Here the question is which of 10 crystals that contain aluminium gives a formation energy of −0.335 eV/atom. A deviation of 0.030 eV/atom is allowed. The formation energy is calculated candidate by candidate, using PET-OMAD-S in UPET.

The mean nearest-neighbour distance of every candidate is known from earlier calculations. Here they are.

```
candidate   structure  mean nearest-neighbour distance (Å)
AlGa4Sb5        I-4m2                                 2.65
Al2CdSe4          I-4                                 2.44
AlGa2InSb4      P-42m                                 2.68
Al4Ga2As5N       P3m1                                 2.31
AlGa3InN5         R3m                                 1.95
Al2GaInN4          Cm                                 1.93
Y6ScAlN8         C2/m                                 2.34
AlGaSe3            Cm                                 2.44
AlIn2AsP2        P3m1                                 2.47
YAl2Ga3N6          Cm                                 1.93
```

For crystals that contain aluminium, earlier results link two properties. When the mean nearest-neighbour distance is larger, the formation energy is mostly higher. The search follows this trend.

1. The first calculation is for Al4Ga2As5N. It gives a formation energy of −0.302 eV/atom.
2. This lies above the target. A smaller mean nearest-neighbour distance should help. Al2GaInN4 is taken next, with a mean nearest-neighbour distance of 1.93 Å. The result is −0.833 eV/atom.
3. Too low. The next candidate needs a larger mean nearest-neighbour distance. That is AlGa3InN5, at 1.95 Å. Its result is −0.606 eV/atom.

In all, three runs were made. None of them gave the wanted crystal. By the rule that guided the search, its mean nearest-neighbour distance should be between 1.95 Å and 2.31 Å. No untried candidate has a mean nearest-neighbour distance in that range. The closest value, −0.302 eV/atom, was found for Al4Ga2As5N.